Among 15 films with (11-20) faces, I looked for one with a surface energy of 2.37 J/m², give or take 0.09 J/m². Each candidate was calculated separately with PET-OMAD-S in UPET.

The table below lists the mean nearest-neighbour distance of each candidate, as known from earlier calculations.

| candidate | crystal structure | film | mean nearest-neighbour distance (Å) |
|---|---|---|---|
| AgAu2Sn(11-20) | P-6m2 | 4.2 Å | 2.70 |
| Zn2Cd3Se2S3(11-20) | R3m | 8.1 Å | 2.38 |
| HfSi(11-20) | NiAs type | 5.6 Å | 2.63 |
| AlBN2(11-20) | P3m1 | 5.7 Å | 1.54 |
| AlIn2Sb2As(11-20) | P3m1 | 4.5 Å | 2.61 |
| Sn3Te2Se(11-20) | P-3m1 | 8.9 Å | 2.87 |
| CdTe(11-20) | wurtzite | 4.6 Å | 2.75 |
| Al2In3P5(11-20) | R3m | 6.1 Å | 2.41 |
| KLuS2(11-20) | R-3m | 8.0 Å | 2.69 |
| AlGa3AsP3(11-20) | R3m | 3.9 Å | 2.31 |
| VN(11-20) | WC type | 5.5 Å | 1.94 |
| SnPbSe2(11-20) | R-3m | 4.3 Å | 2.76 |
| Al2Ga3As5(11-20) | R3m | 4.1 Å | 2.41 |
| Zn2SeS(11-20) | P3m1 | 5.9 Å | 2.30 |
| TiSi3C4(11-20) | P3m1 | 4.7 Å | 1.84 |

What helps here is that, in earlier results for films with (11-20) faces, a larger mean nearest-neighbour distance has mostly come with a lower surface energy. So the mean nearest-neighbour distance can guide which one to check.

KLuS2(11-20) comes first, at 0.57 J/m². Too low means going to a smaller mean nearest-neighbour distance. For TiSi3C4(11-20) (mean nearest-neighbour distance 1.84 Å) the result is 2.41 J/m². So the answer is TiSi3C4(11-20), with 2.41 J/m² (2.37 J/m² wanted), found after two runs.